One at a time, 12 sheets that contain bismuth are calculated with PBE+D3(BJ) in VASP until one gives an ionisation energy of 7.105 eV within 0.100 eV.

Previously calculated values of the mean nearest-neighbour distance for all candidates are collected in the table that follows.

```json
[
  {"candidate": "Bi2Te2S", "form": "single layer", "mean nearest-neighbour distance (Å)": 2.969},
  {"candidate": "Bi4Sb2Te9", "form": "single layer", "mean nearest-neighbour distance (Å)": 3.050},
  {"candidate": "BiSb7Te12", "form": "2 layers", "mean nearest-neighbour distance (Å)": 3.024},
  {"candidate": "CdBiClO2", "form": "2 layers", "mean nearest-neighbour distance (Å)": 2.243},
  {"candidate": "ScBiS3", "form": "single layer", "mean nearest-neighbour distance (Å)": 2.545},
  {"candidate": "Bi2BrClO2", "form": "single layer", "mean nearest-neighbour distance (Å)": 2.594},
  {"candidate": "ZnBi2Se4", "form": "single layer", "mean nearest-neighbour distance (Å)": 2.776},
  {"candidate": "Bi4Te4SeS", "form": "single layer", "mean nearest-neighbour distance (Å)": 3.028},
  {"candidate": "Bi3SbTe3Se3", "form": "single layer", "mean nearest-neighbour distance (Å)": 2.928},
  {"candidate": "BiSb3Te3Se3", "form": "single layer", "mean nearest-neighbour distance (Å)": 2.868},
  {"candidate": "MnBi2Te4", "form": "2 layers", "mean nearest-neighbour distance (Å)": 2.971},
  {"candidate": "Bi4Te3S3", "form": "single layer", "mean nearest-neighbour distance (Å)": 2.854}
]
```

Among sheets that contain bismuth, a larger mean nearest-neighbour distance has mostly gone with a lower ionisation energy in earlier results. The choice of candidates follows this trend.

Starting with Bi3SbTe3Se3 yields 5.252 eV. Next is ScBiS3, whose mean nearest-neighbour distance of 2.545 Å is smaller. Its result is 6.514 eV. Since the value is too low, CdBiClO2 is tried next, having a smaller mean nearest-neighbour distance of 2.243 Å. It yields 7.065 eV. With this, the crystal sought is found after three runs.